To find an ionisation energy of 5.483 eV within 0.020 eV among 11 films that contain mercury, we calculated the candidates one at a time with PBEsol in VASP.

The band gap of every candidate is already known from earlier calculations:

| candidate | crystal structure | film | band gap (eV) |
|---|---|---|---|
| ZnCdHgSe3(11-20) | P3m1 | 8.4 Å | 1.15 |
| Mg3HgTe3S(11-20) | P3m1 | 8.9 Å | 1.70 |
| Zn3Hg2TeS4(11-20) | – | 8 Å, Te at the surface | 1.52 |
| MgZnHgS3(11-20) | P3m1 | 6.0 Å | 1.97 |
| CdHg2Se3(11-20) | P3m1 | 8.7 Å | 0.76 |
| Zn2HgTe2Se(100) | Imm2 | 8.6 Å | 1.13 |
| BaSrHgAs2(11-20) | P3m1 | 6.9 Å | 0.96 |
| Hg5Se2S3(110) | – | 10 Å, Se at the surface | 0.41 |
| Hg2P3Cl(001) | C2/c | 11.2 Å | 0.34 |
| HgSe(11-20) | wurtzite | 6.5 Å | 1.05 |
| Hg5Te4Se(010) | Cm | 9.1 Å | 0.61 |

Among films that contain mercury, a larger band gap has mostly gone with a higher ionisation energy in earlier results, and the search uses that as a guide.

Starting with Hg2P3Cl(001), we get 5.150 eV. Too low. We move to a larger band gap and try Hg5Te4Se(010) (0.61 eV), which gives 4.987 eV. With Hg5Te4Se(010), the result moved away from the target instead of toward it. The band gap isn't all that counts, so we go on with the search. Since that is too low, we pick Zn2HgTe2Se(100), whose band gap is larger at 1.13 eV. Its result is 5.203 eV. Drawing a straight line through the last two points, the target should sit near a band gap of 1.80 eV. Mg3HgTe3S(11-20) is nearest among those left, with 1.70 eV, and comes out at 5.488 eV. That matches the target of 5.483 eV, so the search ends here.